Target: a volume per atom of 30.4 Å³ for K4NaCl5 (R-3m), within 0.1 Å³. The setting varied is biaxial strain in the (0001) plane, and the volume per atom is calculated with PBE using Quantum ESPRESSO. Runs are available only at -1.2, 0, +1.2 and +2.4 %.

A first calculation at -1.2 % returns 30.0 Å³. Current result: too low. It is known that stretching a crystal usually gives it more volume. That points to +1.2 %, which gives 30.8 Å³.

On a linear estimate the target lies at about 0.0 %. Running at the nearest available setting, 0 %, yields 30.4 Å³. That is within tolerance of the target, so the search stops here.

For reference, the runs are tabulated here in the sequence in which they were carried out.

| strain (%) | volume per atom (Å³) |
|---|---|
| -1.2 | 30.0 |
| 1.2 | 30.8 |
| 0 | 30.4 |